## Searching crystals of space group C2/m for a crystal with a wanted minimum direct gap

We search 11 crystals of space group C2/m for one with a minimum direct gap of 0.936 eV (to within 0.100 eV), calculating candidates one by one with PBE in VASP 6.6.1. From earlier calculations, the candidates have the following values of mean nearest-neighbour distance.

```
candidate   mean nearest-neighbour distance (Å)
Li5TaO5                                   1.974
Li2Al3AgO6                                2.002
HfCdCu2O4                                 1.933
Ca4CSI2                                   2.768
Ga3AlN4                                   2.090
Li5TaS5                                   2.439
CsLuS2O8                                  1.690
Al2Ga2SiO8                                1.832
Mg2Al3GaO8                                1.867
NbCuO3                                    1.885
Y3InN4                                    2.417
```

Since earlier results for crystals of space group C2/m mostly pair a larger mean nearest-neighbour distance with a smaller minimum direct gap, we choose candidates accordingly. The first result, for NbCuO3, is 1.147 eV. To bring the value down, the search moves to a larger mean nearest-neighbour distance and takes HfCdCu2O4 (1.933 Å), which gives 1.423 eV. The result for HfCdCu2O4 moved away from the target, against the rule of thumb, so the mean nearest-neighbour distance is not all that counts. We continue the search. To bring the value down, the search moves to a larger mean nearest-neighbour distance and takes Li2Al3AgO6 (2.002 Å), which gives 2.785 eV. The result for Li2Al3AgO6 breaks the rule of thumb, a reminder that the mean nearest-neighbour distance is not the only factor. The search continues. To bring the value down, the search moves to a larger mean nearest-neighbour distance and takes Y3InN4 (2.417 Å), which gives 1.426 eV. A linear estimate from the last two points suggests a mean nearest-neighbour distance near 2.567 Å. Of those left, Li5TaS5, at 2.439 Å, comes closest and yields 0.958 eV. This crystal fits the search, and no further candidates need to be checked.